This section seeks the biaxial strain in the (111) plane that brings the band gap of CdTe (zinc blende) to 0.609 eV within 0.010 eV, using a series of LDA calculations in CP2K 2026.2. The set of settings at which calculations were possible is limited to 0, +0.75, +1.5 and +2.25 %.

The search begins at 0 %, where the value obtained is 0.681 eV. A value that is too high at an extreme setting leaves only one direction open. Accordingly, +1.5 % was examined next, and it gave 0.536 eV.

A linear estimate from the last two runs places the target near +0.74 %. The closest setting that can be used is +0.75 %, and there the value is 0.603 eV. Since this agrees with the target of 0.609 eV to within the tolerance, the search concludes after three runs.